## Tuning the surface energy of CoAg (R-3m) by thickness of a film with (11-20) faces

Objective: find the thickness of a film with (11-20) faces at which the surface energy of CoAg (R-3m) reaches 1.43 J/m² within 0.01 J/m². Each run is a PBEsol calculation in GPAW. Runs are available only at the following settings: 4, 5.3, 6.7 and 8 Å.

First run: setting 4 Å, result 1.55 J/m².

The first run used a setting at one end of the available range and gave a value above the target. Only settings on one side remain. The next run uses 6.7 Å and gives 1.43 J/m².

The search is terminated: the tolerance is satisfied after two runs.